## Pressure as a handle on the change in volume per atom of Al2GaInSbAs3 (P2_1)

I looked for the pressure that brings the change in volume per atom of Al2GaInSbAs3 (P2_1) to −2.1 %, within 0.3 %, using PBEsol in GPAW. The calculations can only be done at 1.5, 3, 4.5 and 6 GPa. Any answer has to come from that set.

The first setting tried is 3 GPa, which gives −4.2 %.

That falls short of the target. To find the direction, the second run is at 6 GPa, giving −7.6 %.

Drawing a straight line through the last two results puts the target at roughly 1.1 GPa. The closest available setting, 1.5 GPa, gives −2.2 %.

This one is inside the tolerance, which ends the search.